The aim here is to find the biaxial strain in the (001) plane at which BaSrTi2O6 (Imm2) has a strain normal to the plane of -0.750 %, within 0.080 %, using MACE-MPA-0 calculations in MACE. Runs are possible at -1.5, -0.75, +0.75 and +1.5 % and at no other setting.

The search begins with a run at -0.75 %. The result is 0.427 %. At this point the result is too high. It is known that a crystal that is stretched in a plane usually gets thinner across it, so the search moves to +0.75 %, obtaining -0.385 %. A linear estimate from the last two results puts the target at roughly +1.42 %, so the next run is at +1.5 %. It gives -0.745 %. As this falls within the tolerance, the search is complete after three runs.